The task is to find which of 9 crystals that contain selenium has a Fermi velocity of 3.757 ×10⁵ m/s, within 0.200 ×10⁵ m/s. We calculate the Fermi velocity one candidate at a time with PBE+D3 in CP2K 2026.2.

We have the mean atomic mass for all candidates in advance, as listed here.

| candidate | structure | mean atomic mass (u) |
|---|---|---|
| Cu2SeBr | R3m | 71 |
| Ag2SeS | R-3m | 82 |
| LuSe | rock salt | 127 |
| InSe | P6_3/mmc | 97 |
| Ag2TeSe | R-3m | 106 |
| InSe | zinc blende | 97 |
| Ag2PSe | R-3m | 81 |
| LaSe | rock salt | 109 |
| CdSe | rock salt | 96 |

For crystals that contain selenium, earlier results link a higher mean atomic mass to a higher Fermi velocity in most cases, and the search follows this trend.

First, Ag2SeS yields 6.927 ×10⁵ m/s.

That is too high, so the next candidate has a lower mean atomic mass: Cu2SeBr, at 71 u. It gives 3.722 ×10⁵ m/s.

This crystal satisfies the target of 3.757 ×10⁵ m/s within the tolerance, and the search closes after two runs.